The minimum direct gap of ZnCd3Se4 (P3m1) is to be brought to 0.38 eV, within 0.01 eV, by a suitable choice of shear strain between [11-20] and [1-100]. The calculations use PBEsol in GPAW. All structures used here had first been relaxed with PBE. Calculations can be run only at the settings 0, +1.5, +3 and +4.5 %, so the answer has to be taken from among these values.

The result of the first run, at 0 %, is 0.43 eV. The first run used a setting at one end of the available range, and its result was too high. Only settings on one side of it remain, so the next run uses +3 %, which gives 0.38 eV. Since this falls within the tolerance, the search is complete after two runs.